Task: among 12 films with (11-20) faces, locate one whose ionisation energy lies within 0.100 eV of 5.131 eV. Each candidate gets its own r2SCAN+D4 calculation in VASP 6.6.1. The structures come from an earlier relaxation with r2SCAN, a different method from the one used here. The table lists the band gap of every candidate, taken from earlier calculations.

```
candidate        crystal structure             film  band gap (eV)
SiC(11-20)                wurtzite  9.2 Å, H-capped          3.245
Cs2O(11-20)                   R-3m            6.2 Å          1.098
GaAs(11-20)               wurtzite           10.2 Å          1.569
Ga2AsN(11-20)                 P3m1            7.1 Å          0.876
BaMgC2O6(11-20)               R-3m           10.1 Å          4.443
Hg2TeS(11-20)                  R3m            8.8 Å          0.993
SrZn2N2(11-20)               P-3m1            7.1 Å          0.633
MgS2(11-20)                   R-3m            3.9 Å          2.119
MgCdS2(11-20)                  R3m            8.1 Å          2.903
SbAs(11-20)                    R3m            6.1 Å          0.541
MgTe(11-20)               wurtzite            9.2 Å          3.347
GaInP2(11-20)                 P3m1            8.0 Å          1.966
```

Among films with (11-20) faces, a larger band gap mostly goes with a higher ionisation energy, according to earlier results. The search uses this to pick candidates.

1. We start with GaAs(11-20) and get 5.354 eV.
2. We need a lower value and turn to Hg2TeS(11-20), with a smaller band gap of 0.993 eV. It returns 5.394 eV.
3. Hg2TeS(11-20) goes the wrong way despite its band gap. The band gap alone does not decide the outcome, and the search goes on. We need a lower value and turn to SrZn2N2(11-20), with a smaller band gap of 0.633 eV. It returns 3.441 eV.
4. The linear estimate from the last two results points to a band gap near 0.945 eV. The closest remaining candidate is Ga2AsN(11-20), at 0.876 eV. Result: 5.180 eV.

The result meets the target of 5.131 eV, so this crystal is the answer.